We ask at which biaxial strain in the (0001) plane the volume per atom of KAlSiO4 (P6_3) reaches 14.04 Å³, within 0.05 Å³. We answer this with PBEsol calculations in VASP. Calculations are available only at -2, -1, 0, +1 and +2 %.

At 0 %, the first calculation yields 14.50 Å³. The result to date is too high. The next step follows from the fact that stretching a crystal usually gives it more volume. Setting -1 % gives 14.25 Å³.

A linear estimate places the target near -1.8 %. The closest available setting is -2 %. The run gives 14.01 Å³. This is within the tolerance, so no further run is needed.